### Screening crystals that contain iron for a target net spin moment per atom

The aim is to find, among 8 crystals that contain iron, one with a net spin moment per atom of 1.76 μB, within 0.05 μB. We calculate the net spin moment per atom for one candidate at a time with PBEsol in VASP 6.6.1. All geometries were relaxed with PBE first, and the values here were calculated on those.

Earlier calculations give the density of states near the Fermi level of each candidate, listed below.

\begin{tabular}{lrr}
\hline
candidate & structure & DOS within 0.2 eV of the Fermi level (states/eV per atom) \\
\hline
Fe2Ni5Pt3 & P4/mmm & 1.162 \\
Fe3Ni4 & C2/m & 0.982 \\
MnFeCo5Pt & Pmmm & 1.250 \\
FeRuBi2O6 & R3 & 0.703 \\
Sc2FeRuO6 & R3 & 0.584 \\
SrFe2PbO6 & P4/mmm & 0.223 \\
Fe3Pt2 & I4/mmm & 0.845 \\
LaFePtGe2 & I-4m2 & 0.950 \\
\hline
\end{tabular}

In earlier results for crystals that contain iron, the ones with a higher density of states near the Fermi level have mostly had a larger net spin moment per atom too. We use this to pick the next candidate. Starting with Fe3Ni4, we get 1.48 μB. That is too low, so next comes a crystal with a higher density of states near the Fermi level: Fe2Ni5Pt3, at 1.162 states/eV per atom. It gives 0.90 μB. With Fe2Ni5Pt3, the result moved away from the target instead of toward it. The density of states near the Fermi level isn't all that counts, so we go on with the search. Since that is too low, we pick MnFeCo5Pt, whose density of states near the Fermi level is higher at 1.250 states/eV per atom. Its result is 1.76 μB. That fits, so the search stops with this crystal.